We look for the pressure at which Ba2SnO4 (I4/mmm) has an isotopically pure lattice thermal conductivity at 300 K of 5.07 W/(m K), within 0.07 W/(m K), using PBEsol calculations in VASP. Calculations are available only at the following settings: 0, 1.5, 3 and 4.5 GPa.

A first calculation at 0 GPa yields 4.55 W/(m K).

Starting at an extreme setting gave a value below the target. The remaining candidates therefore all lie on one side, and 1.5 GPa is tried next. The result is 5.02 W/(m K). The search is complete, since the result now meets the target of 5.07 W/(m K) within the tolerance. It used two runs.